Target for KNbO3 (R3m): maximum zone-centre phonon frequency without LO shift of 612 cm⁻¹, tolerance 1 cm⁻¹. The setting varied is biaxial strain in the (0001) plane. Calculations use r2SCAN in the unnamed plane-wave code. Only -2, -1, 0, +1 and +2 % are open for calculation.

Run 1: 0 %, result 592 cm⁻¹.

The value falls short of the target. A probe at -2 % returns 612 cm⁻¹. That meets the target of 612 cm⁻¹ within tolerance. Search closed after two runs.